Goal: a mean nearest-neighbour distance of 2.633 Å for TiZn2Pd (P4/mmm), within 0.001 Å, by adjusting the biaxial strain in the (100) plane. All runs use PBEsol in VASP. The workflow only runs at a fixed set of settings, so I can choose among -0.8, 0, +0.8 and +1.6 % and no other values.

I start at 0 %, which gives 2.626 Å. The value so far is too low. Since stretching a crystal usually moves its atoms apart, I moved to +1.6 %, which gave 2.633 Å. The value is within the tolerance, which completes the search in two runs.